## Looking through crystals that contain zirconium for a set value of band gap

Using optB88-vdW in SIESTA, we go through 14 crystals that contain zirconium one at a time, looking for a band gap of 2.32 eV within 0.10 eV. For the structures, we relied on a prior relaxation with PBE. For each candidate we already know the mean atomic mass, shown in the table below.

```
candidate                  mean atomic mass (u)
Ba2ZrHfO6 (P4/mmm)                           64
Zr3AlN (Cmcm)                                63
PbZrO3 (cubic perovskite)                    69
ZrSiC2 (P6_3mc)                              36
ZrSi (Pnma)                                  60
NaYZr2O6 (Amm2)                              39
Zr2HfSiO8 (Cmmm)                             43
ZrTe (Pnma)                                 109
SrZr2PbO6 (I4mm)                             57
Sr2ZrTiO6 (I4/m)                             41
ZrSi2O6 (C222)                               27
Ba2ZrTiO6 (P4mm)                             51
Zr3BiN (Cmcm)                                99
ZrTa3Si4 (Pmm2)                              93
```

Earlier results for crystals that contain zirconium show that those with a higher mean atomic mass mostly have a smaller band gap. We use this to guide the choice.

Our first calculation, for Ba2ZrHfO6, gives 3.19 eV. Above the target, so we choose PbZrO3, whose mean atomic mass of 69 u is higher, and obtain 2.31 eV. This crystal meets the target, and we stop after two runs.